I look among 10 crystals of space group R-3m that contain chlorine for one with a minimum direct gap of 2.2 eV within 0.2 eV, calculating each candidate in turn with HSE06@PBE in GPAW 26.7.0. All structures come from an earlier relaxation with LDA.

Below, the candidates are listed with their known mean atomic mass.

\begin{tabular}{lr}
\hline
candidate & mean atomic mass (u) \\
\hline
Tl2ICl & 143 \\
Rb2ICl & 83 \\
Cs2ICl & 107 \\
K2BrCl & 48 \\
NaICl2 & 55 \\
K2ICl & 60 \\
Ag2ICl & 95 \\
Cs2LiLuCl6 & 66 \\
Na2BrCl & 40 \\
Ba2PCl & 85 \\
\hline
\end{tabular}

In earlier results for crystals of space group R-3m that contain chlorine, the minimum direct gap mostly falls as the mean atomic mass rises, so a higher mean atomic mass points to a smaller minimum direct gap. I picked candidates on that basis.

1. The first candidate is K2ICl, with a minimum direct gap of 5.0 eV.
2. To bring the value down, I pick Cs2ICl, with a higher mean atomic mass (107 u), and get 5.2 eV.
3. The result for Cs2ICl moved away from the target, against the rule of thumb, so the mean atomic mass is not all that counts. I continue the search. Since the value is above the target, I choose Tl2ICl, whose mean atomic mass is higher at 143 u. Its result is 2.2 eV.

So this crystal is the one I was looking for, found after three runs.